## Volume per atom of Cd (hcp) as a function of strain along [0001] under uniaxial stress

The aim was to find the strain along [0001] under uniaxial stress at which the volume per atom of Cd (hcp) reached 20.88 Å³, within 0.02 Å³. This was answered with PBEsol calculations in SIESTA 5.4.2. Only the settings -0.8, 0, +0.8 and +1.6 % were available for the runs.

The first run, at 0 %, gave 20.79 Å³.

The value so far was too low. Since stretching a crystal usually gives it more volume, the next run used +1.6 %, which gave 20.99 Å³.

The last two runs, joined by a straight line, met the target near +0.72 %. The next run used +0.8 %, as near as was available, and gave 20.89 Å³.

This was within the tolerance, and the search ended after three runs.